**Selecting from crystals of space group P-4m2 by their minimum direct gaps**

Calculations with PBE+U, carried out in VASP for one candidate after another, are used to find which of 8 crystals of space group P-4m2 has a minimum direct gap of 1.76 eV within 0.10 eV.

As a guide, the known mean atomic mass of each candidate is collected in the table that follows.

| candidate | mean atomic mass (u) |
|---|---|
| Mg2TeS | 52 |
| MgZnO2 | 30 |
| TiSi2SnO8 | 29 |
| Zn2TeS | 73 |
| ZnCdO2 | 52 |
| Si2SnCO8 | 26 |
| Si2GeSnO8 | 31 |
| Cd2TeS | 96 |

Previous results for crystals of space group P-4m2 indicate that a higher mean atomic mass mostly comes with a smaller minimum direct gap. Candidates are chosen with this in mind.

The first candidate is Si2GeSnO8, whose minimum direct gap comes out at 3.16 eV.

This is too high, so a crystal with a higher mean atomic mass comes next: Mg2TeS, with 52 u. It gives 1.74 eV.

With this result inside the tolerance, the search among the crystals stops here.